I look among 8 crystals of two elements for one with an estimated Vickers hardness of 13.8 GPa, to within 0.1 GPa. Each candidate is calculated in turn with PW91 in SIESTA 5.4.2. For each candidate the formation energy is already known from earlier calculations, as follows.

```
candidate    structure  formation energy (eV/atom)
Si3Ge5           P-43m                      0.0247
InP        zinc blende                     -0.2469
Ge5C3            P-43m                      0.6527
SiSn          wurtzite                      0.1676
SiSn       zinc blende                      0.1522
InN        zinc blende                     -0.0499
SiSn              P3m1                      0.1310
InAs       zinc blende                     -0.2690
```

For crystals of two elements, earlier results suggest that the estimated Vickers hardness is mostly higher where the formation energy is higher. I pick candidates on that basis.

First candidate: InN. Its estimated Vickers hardness comes out as 7.1 GPa. That is below the target. I move to a higher formation energy and take Ge5C3 (0.6527 eV/atom), which gives 13.8 GPa. This crystal meets the target of 13.8 GPa, and the search is over.